To find the strain along [001] under uniaxial stress at which Ca4ZnO5 (I4/mmm) has a transverse strain of 0.42 % (within 0.08 %), I ran a series of PBE calculations with VASP. The choice is restricted to -3, -1.5, +1.5 and +3 %, since those are the only settings at which runs can be made.

A first calculation at +1.5 % comes out at -0.37 %.

The value so far is too low, and since a crystal that is stretched in one direction usually shrinks across it, the next setting to try is -1.5 %, which gives 0.40 %.

That is within the tolerance of the target, so the search stops here.